Calculations with PBEsol in GPAW 26.7.0 were used to find the biaxial strain in the (001) plane at which the density of Li3V3SeS5 (Cm) is 3.895 g/cm³, within 0.007 g/cm³. There are no runs outside -1.5, -0.75, 0, +0.75 and +1.5 %, so intermediate settings cannot be checked.

A first run at 0 % yields 3.866 g/cm³. Current result: too low. Stretching a crystal usually lowers its density, so the correction points one way, and −0.75 % is the next run. It gives 3.898 g/cm³. That is close enough to 3.895 g/cm³ to be within the tolerance, so no further runs are needed.